## Using the strain along [100] under uniaxial stress to reach a given transverse strain for HfSi (Pnma)

Using VASP with PBEsol, we search for the strain along [100] under uniaxial stress at which the transverse strain of HfSi (Pnma) equals -0.6 % within 0.1 %. Calculations are possible at -2, -1, +1 and +2 %, but not at any setting in between.

Starting at -2 %, we obtain 0.6 %.

At this stage the value is too high. We know that a crystal that is stretched in one direction usually shrinks across it, so we move to -1 % and obtain 0.3 %.

A linear estimate from the last two runs puts the target at about +2.0 %. The nearest setting we can use is +2 %, giving -0.6 %.

As this falls within the tolerance, we stop the search, having made three runs in total.